The aim was a strain normal to the plane of 0.7 % for SiGe3 (P3m1), with a tolerance of 0.1 %, reached by varying the biaxial strain in the (0001) plane. All runs were done in LAMMPS at the Tersoff level. Runs were available for -1.5, -0.75, +0.75 and +1.5 %, and only for these.

At +1.5 %, the starting point, the result was −0.6 %. −0.75 % was run next and gave 0.3 %. It lay on the side indicated by physics, since a crystal that is stretched in a plane usually gets thinner across it and the value so far had been too low. A straight line through the last two runs reached the target at about −1.75 %. The nearest available setting was −1.5 %, which gave 0.7 %. Since this met the target within the tolerance, the search was complete after three runs.